Selecting one of the crystals of space group Cm that contain sulfur by shear modulus

Which of 10 crystals of space group Cm that contain sulfur has a shear modulus of 11.80 GPa, within 0.60 GPa? To answer this, candidates are calculated one after another using PET-OMat-S+D3(BJ) in UPET.

The volume per atom of each candidate is known from earlier calculations and is listed below.

```
candidate    volume per atom (Å³)
ZnCd5SeS5                  24.721
Ga3In5S8                   24.238
Cd3HgTeSe2S                29.360
Al2GaSe2S                  23.479
Mg4Te3S                    29.884
HfPt2Se5S                  21.370
ZrHf2Se2S4                 22.616
Sn3Se4S2                   24.798
ZrHfSe3S                   23.739
In6TeSe3S2                 29.387
```

In earlier work on crystals of space group Cm that contain sulfur, those with a larger volume per atom were mostly found to have a lower shear modulus. Candidates are picked with this in mind.

HfPt2Se5S is taken first, and its shear modulus is 23.48 GPa. Since the result is above the target, Cd3HgTeSe2S is chosen next for its larger volume per atom of 29.360 Å³. Its result is 13.20 GPa. The result lies above the target. The next choice, Mg4Te3S, has a larger volume per atom of 29.884 Å³ and gives 11.99 GPa. This meets the target of 11.80 GPa to within tolerance, and the search among the crystals ends.